Using mBJ in VASP 6.6.1, I searched 8 crystals of space group P4mm for a band gap of 2.71 eV, within 0.06 eV, one calculation at a time. I used crystal structures that had already been relaxed with HSE06.

The mean atomic mass is already known for all candidates, as listed here:

| candidate | mean atomic mass (u) |
|---|---|
| PbTiO3 | 60.61 |
| SrTaNO2 | 62.91 |
| Sc2AlInN4 | 35.97 |
| BaTaNO2 | 72.86 |
| TiSnO3 | 42.91 |
| CaTaNO2 | 53.41 |
| Sc2GaInN4 | 41.31 |
| YSc2InN4 | 43.71 |

For crystals of space group P4mm, earlier results show a clear tendency: a higher mean atomic mass mostly comes with a larger band gap. I let this guide the choice.

1. I started with YSc2InN4, which gives 1.37 eV.
2. The result is below the target, so I picked SrTaNO2, whose mean atomic mass is higher at 62.91 u. It gives 2.71 eV.

This crystal fits the target of 2.71 eV, and I stopped there after two runs.